### Finding the pressure that sets the volume per atom of Sr2ZrNbO6 (P4/mmm)

We look for the pressure at which Sr2ZrNbO6 (P4/mmm) has a volume per atom of 13.77 Å³. A deviation of up to 0.05 Å³ is accepted. Each run is an r2SCAN calculation with VASP. Runs are only possible at 0, 4, 8 and 16 GPa.

Run 1 is at 16 GPa and gives 12.72 Å³. The last result is too low. The relevant physics is that pressure lowers the volume per atom. 8 GPa lies on the side this suggests. Its result is 13.18 Å³. From a linear estimate, the target lies at about -2.3 GPa. We pick 0 GPa, the nearest available setting, and get 13.74 Å³. That is within the tolerance of the target. The search ends here.

The table below lists every run described above, in the order it was made.

| pressure (GPa) | volume per atom (Å³) |
|---|---|
| 16 | 12.72 |
| 8 | 13.18 |
| 0 | 13.74 |